Matching a target uniaxial stress in CuCSN (R3m) by varying the strain along [11-20] under uniaxial stress

For CuCSN (R3m), the aim is a uniaxial stress of 0.3 GPa within 0.1 GPa. The strain along [11-20] under uniaxial stress is varied, and each setting is calculated with HSE06 in VASP 6.6.1. The available settings for this search are -1.6, -0.8, +0.8 and +1.6 %, so the answer has to be taken from these alone.

The first run, at +0.8 %, gives 0.0 GPa. With the value too low, the choice of the next setting follows from the fact that more stretching needs more tensile stress. Accordingly, +1.6 % is tried next, and it yields 0.3 GPa. The result is close enough to the target of 0.3 GPa, and the search stops after two runs.